The task is to pick out, from 15 crystals of three elements, one that has a minimum direct gap of 2.10 eV within 0.07 eV. We calculate the minimum direct gap for a single candidate at a time with rSCAN, run in GPAW. Before these calculations, the crystal structures had already been relaxed with a different method, r2SCAN. To guide the search, we use the mean atomic mass, which is already known for every candidate and is listed in the following table.

```
candidate  structure  mean atomic mass (u)
SrBi2O6        P-31m                 66.84
Pb2TeS        P4/mmm                143.51
Au3AsS3          R3m                108.86
TiGeO3          Amm2                 33.70
Mg3WO6           R-3                 35.27
TiSnO3          Amm2                 42.91
KGaTe2         I-42d                 91.01
Ge3Sn3N8         P-6                 49.01
ZrWO5             Pm                 50.72
ScTlS2      P6_3/mmc                 78.36
AlAgSe2        P-4m2                 73.20
TiSiC2          P3m1                 24.99
Al2TeC         I-42d                 48.39
NaGaO2      P6_3/mmc                 31.18
YIn5N6         P-3m1                 62.25
```

A helpful pattern comes from earlier results for crystals of three elements: when the mean atomic mass is higher, the minimum direct gap is mostly smaller. We use this to decide where to look.

The first candidate is KGaTe2, and the calculation gives a minimum direct gap of 1.78 eV. That falls short of the target, so we move to a lower mean atomic mass and calculate ScTlS2 (78.36 u). The result is 1.94 eV. From a linear estimate based on the last two results, the target lies at a mean atomic mass of about 65.71 u. Among those left, SrBi2O6 is nearest (66.84 u) and gives 2.03 eV. So this is the crystal we were looking for, with a result close enough to 2.10 eV. The search took three runs.